We looked for the pressure at which Ta (bcc) has a change in volume per atom of -3.55 %, to within 0.30 %, using PET-MAD-S 1.6 in UPET. Only the settings 2, 4, 6 and 8 GPa were available for the runs.

At 2 GPa, the first calculation gave -1.44 %. After the first run at the end of the range gave too high a value, the only settings left were on one side of it. We ran 4 GPa next. The result was -2.81 %.

A linear estimate from the last two runs gave about 5.1 GPa. At 6 GPa, the nearest available setting, the result was -4.12 %. The search ended without a match. The target of -3.55 % lay between the results for 4 GPa and 6 GPa, which are adjacent settings, yet both missed the tolerance. 6 GPa came closest at -4.12 %. Linear interpolation put the target at about 5.1 GPa.